Finding the biaxial strain in the (010) plane that sets the volume per atom of Si4Ge11Sn (Pm)

This search looks for the biaxial strain in the (010) plane at which Si4Ge11Sn (Pm) has a volume per atom of 23.133 Å³, within 0.050 Å³. Each run uses PBEsol in GPAW 26.7.0. Runs are available only at -1, 0, +1 and +2 %.

Run one is at 0 % and gives 22.806 Å³. So far the result is too low. Because stretching a crystal usually gives it more volume, the search moved to +2 %. That run gave 23.489 Å³. A linear estimate from the last two runs puts the target near +1.0 %. The closest setting is +1 %, which gives 23.154 Å³. This is within the tolerance of the target, so the search stops.

The runs are summarized in the table below. They appear in the order in which they were carried out.

```
strain (%)  volume per atom (Å³)
0                         22.806
2                         23.489
1                         23.154
```